Goal: among 11 films that contain lutetium, find one whose band gap is 2.285 eV within 0.100 eV. Method: PBE calculations in VASP 6.6.1, one candidate after another.

The table below lists the mean nearest-neighbour distance for each candidate. These values come from earlier calculations.

| candidate | crystal structure | film | mean nearest-neighbour distance (Å) |
|---|---|---|---|
| Lu2Al3Ga3(111) | – | 10 Å, Al at the surface | 2.9303 |
| LuScP2(110) | P4/mmm | 5.4 Å | 2.6625 |
| KLuS2(11-20) | R-3m | 4.0 Å | 2.7168 |
| RbLuSe2(11-20) | R-3m | 4.2 Å | 2.8972 |
| LuAlO3(11-20) | R3c | 10.5 Å | 1.9273 |
| LaLuS3(100) | P2_1/m | 6.9 Å | 2.6401 |
| LuHf(0001) | – | 11 Å, Hf at the surface | 3.1343 |
| LaLu2ScO6(11-20) | – | 8 Å, Sc at the surface | 2.0941 |
| Lu2BiSb(001) | – | 12 Å, Sb at the surface | 3.0497 |
| LuTiClO3(100) | C2/m | 4.8 Å | 2.0404 |
| LuInCu2(110) | Heusler | 9.3 Å | 2.8009 |

The choice is guided by earlier results for films that contain lutetium. In these, the crystals with a larger mean nearest-neighbour distance mostly have a smaller band gap. The first calculation is for LaLu2ScO6(11-20) and gives 2.659 eV. To lower the result, we choose a larger mean nearest-neighbour distance. The candidate LaLuS3(100) (2.6401 Å) gives 2.285 eV. This crystal meets the target of 2.285 eV within the tolerance. The search ends here, after two runs.